The question is at which pressure the lattice parameter a of AlB3N4 (Imm2) reaches 2.6333 Å, within 0.0007 Å. Calculations with PBE+D3(BJ) in the unnamed code answer it. Runs could be performed at 0, 1, 2 and 4 GPa and at no other settings.

A first calculation at 0 GPa gives 2.6374 Å. The value so far is too high. Since pressure usually shortens the lattice parameters, the next setting is 2 GPa, which gives 2.6300 Å. Drawn through the last two runs, a straight line meets the target at about 1.1 GPa. The next run is at 1 GPa, the nearest setting, and gives 2.6335 Å. The result meets the target of 2.6333 Å within the tolerance, so the search stops here.